### Strain along [110] under uniaxial stress as a handle on the density of NbFeCoSi (F-43m)

I looked for the strain along [110] under uniaxial stress that brings the density of NbFeCoSi (F-43m) to 7.966 g/cm³, within 0.009 g/cm³, using PBEsol in VASP. Keep in mind that runs are only possible at -3, -1.5, 0, +1.5 and +3 %, so the answer has to be one of those settings.

At −1.5 %, the first calculation comes out at 8.059 g/cm³.

The current value is too high, and stretching a crystal usually lowers its density. That makes 0 % the sensible next step. It gave 8.024 g/cm³.

Drawing a straight line through the last two results puts the target at roughly +2.5 %. The closest available setting, +3 %, gives 7.941 g/cm³.

The linear estimate from the last two runs is about +2.1 %. I used the nearest available setting, +1.5 %, and got 7.984 g/cm³.

The target of 7.966 g/cm³ falls between the results for +1.5 % and +3 %, two neighbouring settings, yet neither one is close enough. +1.5 % comes nearest at 7.984 g/cm³. Interpolating linearly between them puts the target at roughly +2.1 %.